Finding the strain along the line at right angles to a shortest lattice vector under uniaxial stress for a set maximum zone-centre phonon frequency without LO shift in C (single layer)

Runs with PET-OMAD-S in UPET 0.3.1 determine the strain along the line at right angles to a shortest lattice vector under uniaxial stress at which C (single layer) has a maximum zone-centre phonon frequency without LO shift of 1575.54 cm⁻¹, within 5.00 cm⁻¹. Runs are possible at -2, -1, 0, +1 and +2 % only.

Starting at +2 %, the calculation gives 1542.30 cm⁻¹. The first result, from a setting at the end of the range, lies below the target. The remaining settings all lie on one side, and the search picks +1 % from them. This run returns 1558.61 cm⁻¹.

A linear estimate from the last two runs puts the target near 0.0 %. The run at 0 %, the closest setting available, gives 1575.07 cm⁻¹. The value falls within the tolerance of the target, which ends the search.